For Ga3InSe2S2 (P3m1), the biaxial strain in the (0001) plane giving a mean nearest-neighbour distance of 2.4532 Å within 0.0010 Å is located with LDA calculations in CP2K. Results can be obtained at 0, +1, +2 and +3 % and at no intermediate or additional settings.

A first run is made at 0 %, giving 2.4263 Å.

It is known that stretching a crystal usually moves its atoms apart. With the current value too low, +2 % was therefore chosen next, and 2.4442 Å was obtained.

A straight line through the last two runs reaches the target at about +3.0 %. The nearest available setting is +3 %, which gives 2.4534 Å.

This is within the tolerance, and the search ends.